The question is which share of Sr replaced by Ca brings the lattice parameter a of SrTe (rock salt) to 6.3407 Å, within 0.0200 Å. Calculations with PET-OMAD-S in UPET 0.3.1 answer it. The available settings are 0, 25, 50, 75 and 100 %. No others can be run.

At 100 %, the first result is 6.2915 Å. The first setting lay at the edge of the range. The resulting value was too low. The search could only continue in one direction. It continued with 50 %. The value there is 6.4630 Å. The linear estimate from the last two runs is about 86 %. The closest setting on offer is 75 %. The result is 6.3782 Å. The results for 75 % and 100 % straddle 6.3407 Å. These settings are neighbours. Neither result is close enough. 75 % gives the nearest value, 6.3782 Å. A straight line between the two results meets the target near 86 %.